What we want is the thickness of a film with (010) faces at which Cd3HgTe4 (Cm) has an ionisation energy of 5.359 eV, give or take 0.010 eV. To find it, we run LDA calculations in SIESTA. These calculations start from structures relaxed earlier with another method, namely PBEsol. Our options for the calculation are 4.6, 6.9, 9.2 and 11.5 Å. Any answer has to be one of these.

Our first run is at 4.6 Å, and it returns 5.582 eV.

Look at where we started: an end of the range, and the value was already too high. Only one direction is left, so we go to 6.9 Å, which gives 5.499 eV.

Since the step was in the right direction but too small, 9.2 Å is next, and it gives 5.439 eV.

Still short of the target after that step, so the next run goes further, to 11.5 Å. It gives 5.356 eV.

Here the result is inside the tolerance, and the search is done after four runs.